We determine, with G0W0@PBE calculations in VASP, the biaxial strain in the (001) plane that brings the band gap of MgO (rock salt) to 7.05 eV within 0.03 eV. All calculations start from structures relaxed with PBEsol. Calculations are available only at 0, +1, +2 and +3 %.

The first run, at +3 %, gives 6.65 eV. With the extreme setting already giving too low a value, only settings in one direction are left to test. Next is +1 %, with a result of 7.03 eV. The result lies within the tolerance, so the search stops here.